Here we look for a pressure that brings the lattice parameter a of Ge2SnSe3 (C2/m) to 20.89 Å. The tolerance is 0.06 Å. The runs use PBE in CP2K. Only a fixed set of settings can be run: 0, 1.5, 3 and 6 GPa.

We start at 6 GPa. The result is 20.72 Å. The last value was too low. Since pressure usually shortens the lattice parameters, the right move is toward 1.5 GPa. The result there is 21.17 Å. The linear estimate from the last two runs is about 4.3 GPa. The nearest setting is 3 GPa. There we get 21.00 Å. Here the search ends without a match. Between the neighbouring settings 3 GPa and 6 GPa, the results bracket 20.89 Å. Neither is close enough. The closer one is 3 GPa, at 21.00 Å. A straight-line estimate puts the target at roughly 4.2 GPa.